Among 12 crystals that contain selenium, which one reaches a minimum direct gap of 0.99 eV, within 0.07 eV? Candidates are calculated one by one with optB88-vdW in SIESTA 5.4.2. Each candidate's mean atomic mass is already available and listed here.

| candidate | mean atomic mass (u) |
|---|---|
| MgSe (wurtzite) | 52 |
| Sc4Te5Se (R-3m) | 90 |
| Zn2Cd3HgSe6 (P3m1) | 95 |
| Ge7SnSe8 (Cm) | 79 |
| Zn6Se5S (Cm) | 68 |
| ZnCdSe2 (P-4m2) | 84 |
| GeBiSbSe4 (Cm) | 103 |
| Bi4Te5Se (R-3m) | 155 |
| Ni2P2Se3S3 (R3) | 51 |
| CdSe (P4_2/mnm) | 96 |
| Al4Se3S (P3m1) | 47 |
| Zn4CdSe2S3 (R3m) | 63 |

For crystals that contain selenium, earlier results suggest that a higher mean atomic mass usually comes with a smaller minimum direct gap, so the choice follows that trend.

First up is Al4Se3S, which gives 2.03 eV. To bring the value down, Sc4Te5Se is next, as its mean atomic mass is higher (90 u). The result is 0.88 eV. From a linear estimate, the target should be near a mean atomic mass of 86 u. Among the remaining crystals, ZnCdSe2 (84 u) is closest and gives 0.70 eV. Against expectation, ZnCdSe2 lands further from the target, which shows that mean atomic mass isn't the only factor. With the last result too low, Zn6Se5S follows (mean atomic mass 68 u, which is lower), and it gives 1.24 eV. A straight line through the last two results puts the target at a mean atomic mass of about 75 u. Of those left, Ge7SnSe8 comes nearest (79 u), and it gives 1.03 eV. Close enough: this is the crystal that was wanted.